# Isotropic strain required for a target pressure in K2Se (antifluorite)

For K2Se (antifluorite), the isotropic strain giving a pressure of 1.54 GPa, within 0.10 GPa, is located through PBEsol calculations in the unnamed code. Runs are possible only at -3, -2.5, -2, -1, -0.5, +0.5, +1.5, +2, +2.5 and +3 %.

Starting at −1 % gives 0.57 GPa. Compressing the lattice raises the pressure. As the value is too low, −2.5 % is the next setting to try. It gives 1.58 GPa. The target is met within the tolerance, which ends the search. Exactly 1.54 GPa corresponds to roughly −2.441 %, by interpolation between the runs.